**Among crystals that contain zirconium, a crystal with the wanted formation energy**

Goal: find, among 11 crystals that contain zirconium, a crystal whose formation energy is -0.868 eV/atom give or take 0.090 eV/atom. Method: PBEsol, code: VASP, one crystal per run. From earlier calculations we already know the volume per atom of every candidate. Here they are:

```
candidate	structure	volume per atom (Å³)
Zr3TiNi4Sn4	P-43m	18.2
ZrSi	Cmmm	17.5
ZrTi3S8	Cm	20.3
Zr4AlGaC2	P-6m2	16.8
ZrHf2C3	P2/m	12.4
ZrSiO4	P-42_1m	10.2
ZrRuPb2O6	I4/m	13.0
BaZrPb2S7	Imma	25.3
ZrRuPb2O6	Fm-3m	13.1
ZrHfTiMoO8	P2	13.0
Ba3Zr2TiO9	P4/mmm	14.0
```

Earlier results for crystals that contain zirconium show that those with a larger volume per atom mostly have a higher formation energy. We use this to guide the choice among the candidates.

We start with Ba3Zr2TiO9, which gives -3.356 eV/atom.

Since we fell short, we look for a larger volume per atom. BaZrPb2S7, at 25.3 Å³, gives -0.693 eV/atom.

The result is above the target. We move to a smaller volume per atom and pick ZrTi3S8 (20.3 Å³), which gives -1.248 eV/atom.

This search ended without a match. Going by the results so far and the rule that guided the search, the crystal we want should have a volume per atom between 20.3 Å³ and 25.3 Å³, but none of the candidates we have not yet tried falls in that range. The closest we came was BaZrPb2S7, at -0.693 eV/atom.